How a crystal with a target formation energy is picked out from crystals that contain iridium

The task is to find which of 10 crystals that contain iridium has a formation energy of -1.855 eV/atom, within 0.060 eV/atom. For this, the formation energy of one candidate after another is calculated with PBE+U, using VASP.

The table below gives the volume per atom for each candidate, as obtained in earlier calculations.

| candidate | volume per atom (Å³) |
|---|---|
| VAg3IrO5 (P1) | 13.7 |
| LiMnIrO4 (Imma) | 11.4 |
| Ba2VIrO6 (Fm-3m) | 12.9 |
| Eu2Pd3IrSi4 (C222) | 18.2 |
| KCr2Ir2O8 (C2/m) | 12.5 |
| Cr2IrO6 (P4_2/mnm) | 10.6 |
| Eu2Al9Ir3 (Cmcm) | 17.6 |
| La3Gd2Ir2 (C2/c) | 29.5 |
| Mn4Ir2O9 (P-3c1) | 11.4 |
| Sr2NiIrO6 (I4/m) | 12.6 |

The choice of candidates can be guided by earlier results for crystals that contain iridium. In those, the formation energy was mostly higher when the volume per atom was larger. The calculation is first made for KCr2Ir2O8, giving -1.733 eV/atom. A smaller volume per atom should bring the value down, so LiMnIrO4 is chosen, with 11.4 Å³. Its result is -1.740 eV/atom. The result lies above the target. For this reason Cr2IrO6 is taken next, as its volume per atom is smaller (10.6 Å³). A value of -1.829 eV/atom is obtained. With -1.829 eV/atom, the result for Cr2IrO6 lies within the tolerance, so the search is finished.